Our task is to find, among 12 crystals that contain lead, a crystal with a formation energy of −1.5579 eV/atom, within 0.0900 eV/atom. Each candidate is calculated in turn with PBE, using VASP.

As a guide, the following table gives the known mean atomic mass of each candidate.

| candidate | mean atomic mass (u) |
|---|---|
| Si4Ge5Pb (I-4m2) | 68.27 |
| SrAl2PbO6 (P4/mmm) | 44.48 |
| Zr2SnPbO6 (Pmm2) | 60.44 |
| ZrHfPb2O6 (Cm) | 78.01 |
| PbO2 (rutile) | 79.73 |
| TiSnPb2O6 (P4/mmm) | 67.70 |
| Zn2Pb3SeS4 (R3m) | 95.96 |
| Li2Nb2PbO7 (I4/mmm) | 43.24 |
| NbInPb2O6 (Amm2) | 71.81 |
| LaTaPb2O6 (P4/mmm) | 83.03 |
| BaAl2SiPb (P3m1) | 85.32 |
| CaPb2TeO6 (Fm-3m) | 67.81 |

Since earlier results for crystals that contain lead mostly pair a higher mean atomic mass with a higher formation energy, we can use the mean atomic mass to steer the search among these candidates.

The search opens with Si4Ge5Pb, whose calculated formation energy is 0.1225 eV/atom. As the last result is too high, we pick Li2Nb2PbO7, whose mean atomic mass of 43.24 u is lower, and find −2.3597 eV/atom. Since the value is too low, the search turns to a higher mean atomic mass, choosing Zr2SnPbO6 (60.44 u). It gives −2.4744 eV/atom. The rule of thumb fails for Zr2SnPbO6, whose result lies further from the target, and this reminds us that the mean atomic mass is not the only influence. We carry on with the search. As the last result is too low, we pick CaPb2TeO6, whose mean atomic mass of 67.81 u is higher, and find −1.5281 eV/atom. That falls within the tolerance, so the search ends here with this crystal after four runs.